**Screening crystals of space group I-4 for a given value of bulk modulus**

One candidate at a time, MACE-MPA-0 calculations in MACE give the bulk modulus of 8 crystals of space group I-4, with the aim of reaching 146.9 GPa within 4.0 GPa.

Earlier calculations give the following volume per atom for each of the candidates.

<table>
<tr><th>candidate</th><th>volume per atom (Å³)</th></tr>
<tr><td>Cd4SiSnO8</td><td>15.3</td></tr>
<tr><td>AlAgSnTe4</td><td>34.7</td></tr>
<tr><td>Mg4SiSnO8</td><td>12.9</td></tr>
<tr><td>AlCdCuHgSe4</td><td>26.1</td></tr>
<tr><td>ZrHfSiGeS8</td><td>19.0</td></tr>
<tr><td>Hf2SiGeO8</td><td>10.3</td></tr>
<tr><td>Li2GaInS4</td><td>22.0</td></tr>
<tr><td>MgZnSi2Sb4</td><td>29.7</td></tr>
</table>

Since earlier results for crystals of space group I-4 show that those with a larger volume per atom mostly have a lower bulk modulus, the volume per atom of each candidate offered a guide to where its bulk modulus would lie. For the first candidate, Hf2SiGeO8, the calculated bulk modulus is 223.0 GPa. With the value too high, a candidate with a larger volume per atom follows. Li2GaInS4, whose volume per atom is 22.0 Å³, gives 41.2 GPa. According to a straight line through the last two results, a volume per atom of about 15.2 Å³ should meet the target. The closest of the remaining crystals is Cd4SiSnO8, with 15.3 Å³, which gives 69.4 GPa. The result lies below the target. The next candidate therefore has a smaller volume per atom: Mg4SiSnO8, at 12.9 Å³, which gives 102.3 GPa. For reference, the volume per atom sought lies in the interval from 10.3 Å³ to 12.9 Å³, as follows from the results so far and the rule used to choose candidates. The untried candidates all lie outside this interval. The search therefore closes without a match, and the closest computed value is 102.3 GPa, for Mg4SiSnO8.